Search over pressure for a chosen lattice parameter c in CoRuSi4 (R-3m)

Runs with PBEsol in VASP are used to locate the pressure at which the lattice parameter c of CoRuSi4 (R-3m) equals 20.16 Å, within 0.01 Å. The calculations can be done at 0, 1.5, 3, 4.5 and 6 GPa and at no other settings.

First run at 0 GPa: 20.21 Å. Current value: too high. Since pressure usually shortens the lattice parameters, the next setting is 1.5 GPa. Result: 20.16 Å. That meets the target 20.16 Å within tolerance. Search stopped after two runs.